Target: a Fermi velocity of 6.019 ×10⁵ m/s ± 0.040 ×10⁵ m/s for TaWN2 (P-6m2). Runs with r2SCAN in VASP vary the biaxial strain in the (0001) plane until the target is met. Runs are possible only at -3.6, -2.4, -1.2 and 0 %.

A run at 0 % opens the search with 5.414 ×10⁵ m/s. The opening run takes an extreme setting. Its value comes out too low, so only the settings on one side stay in play. Next is -1.2 %, which gives 5.732 ×10⁵ m/s. A straight line through the last two results puts the target at roughly -2.3 %. At -2.4 %, the nearest setting available, the value is 6.014 ×10⁵ m/s. The value falls within the tolerance. No further run is needed.